Among 10 crystals that contain beryllium, I looked for one with an electronic permittivity of 3.64 to within 0.10, running r2SCAN+D3(BJ) in the unnamed code on one candidate after the other. The table lists the band gap for each candidate, as obtained in earlier calculations.

```
candidate           band gap (eV)
BeO (P4_2/mnm)               8.19
BeBr2 (Ibam)                 5.95
BeTe (zinc blende)           2.33
BeSe (zinc blende)           3.09
ZnBeSe2 (P-4m2)              3.09
Zn3BeSe4 (P-43m)             2.56
Be2IBr3 (Cm)                 5.42
Be2I3Br (Cm)                 4.59
ZnBe3Se4 (P-43m)             3.13
BeI2 (Ibam)                  4.30
```

Earlier results for crystals that contain beryllium show that those with a larger band gap mostly have a lower electronic permittivity. That guides the choice of the next candidate. The first candidate is ZnBeSe2, with an electronic permittivity of 5.97. The last result lies above the target. Going to a larger band gap, the choice is BeBr2 with 5.95 eV, giving 2.97. A linear estimate from the last two points places the target near a band gap of 5.31 eV. The nearest candidate left is Be2IBr3 (5.42 eV), which gives 3.09. Too low. The next candidate is BeI2, whose band gap is smaller at 4.30 eV, and it gives 3.61. The value is acceptably close to 3.64, which makes this crystal the answer.